The task is to find the thickness of a film with (11-20) faces that gives CdHgS2 (R3m) a band gap of 1.15 eV within 0.03 eV. Each run is a PBE calculation in the unnamed plane-wave code. Calculations can only be done at 4.2, 6.3, 8.4 and 10.5 Å.

The first run is at 6.3 Å and gives 1.28 eV. Too high, and one result says nothing about the direction. The next run, at 10.5 Å, gives 0.97 eV. The target lies between the results at 6.3 Å and 10.5 Å, so the next run is at 8.4 Å, between the two. It gives 1.14 eV. That is within the tolerance, so the search stops here.